The question: at which pressure does the volume per atom of LiCuPbN2 (P-4m2) reach 13.049 Å³, within 0.070 Å³? Calculations with SevenNet-l3i5 in SevenNet answer it. Runs are available only at 0, 4, 8 and 12 GPa.

First run: at 0 GPa, the result is 13.584 Å³. At this point the value is too high. A known fact helps here: pressure lowers the volume per atom. It points the search toward 4 GPa. The value for 4 GPa is 13.036 Å³. This meets the target within the tolerance. The search took two runs.